Let me now determine at which biaxial strain in the (11-20) plane the strain normal to the plane of CdSnO3 (R32) equals -1.5 % to within 0.3 %. I calculate it with PBE, running GPAW. The runs I have available cover -3, -1.5, +1.5 and +3 % and nothing in between.

My first calculation is at -1.5 %. It gives 1.5 %. I have a value that is too high. Because a crystal that is stretched in a plane usually gets thinner across it, the next setting to try is +3 %, and it yields -3.0 %. The linear estimate from the last two runs is about +1.5 %. The nearest setting I can use is +1.5 %, and there I obtain -1.5 %. That is within the tolerance, so I stop here.